# Films with (100) faces screened for a given minimum direct gap

A minimum direct gap of 1.871 eV, within 0.100 eV, is looked for among 14 films with (100) faces. Candidates are calculated singly with r2SCAN+rVV10 in the unnamed plane-wave code.

The mean nearest-neighbour distance of each candidate, known from earlier calculations, is listed in the table below.

```
candidate         crystal structure    film  mean nearest-neighbour distance (Å)
BiVO4(100)                   P4/nbm  11.2 Å                                1.815
Ca4As2O(100)                 I4/mmm   9.0 Å                                2.561
Sr2Ca2BiSbO(100)               I4mm   4.8 Å                                2.698
ZrTi3O8(100)                   Cmmm   9.9 Å                                1.894
GaAg2BS4(100)                   I-4   5.5 Å                                2.089
CuSbS2(100)                    Pnma  15.0 Å                                2.331
ZrTiO4(100)                    Pmma   3.9 Å                                1.895
KLaTiO4(100)                 P4/nmm   9.5 Å                                2.101
BeCdSn2P4(100)                  I-4  14.2 Å                                2.313
HfTiO4(100)                    C2/m   5.1 Å                                1.936
InAgS2(100)                  Pna2_1  10.5 Å                                2.436
BaSrCa2Sb2O(100)               I4mm   4.8 Å                                2.709
Pb7SeS6(100)                   C2/m   8.6 Å                                2.724
Cu2GeTeS2(100)                 Imm2   7.8 Å                                2.276
```

The candidates were chosen with the help of a trend seen in earlier results for films with (100) faces: where the mean nearest-neighbour distance is larger, the minimum direct gap is mostly smaller.

First, HfTiO4(100) is tried, giving 3.381 eV. The value lies above the target, and a candidate with a larger mean nearest-neighbour distance is taken: InAgS2(100) (2.436 Å), which gives 1.175 eV. Following a straight line through the last two results, a mean nearest-neighbour distance of about 2.278 Å should fit. Cu2GeTeS2(100), with 2.276 Å, is the nearest remaining and gives 0.451 eV. For Cu2GeTeS2(100), the value moved away from the target, contrary to the rule of thumb. The mean nearest-neighbour distance is therefore not the only factor, and the search goes on. With the result below the target, GaAg2BS4(100) is calculated next, as its mean nearest-neighbour distance of 2.089 Å is smaller. This yields 1.897 eV. The target of 1.871 eV is met within the tolerance, so this crystal is the one that was looked for.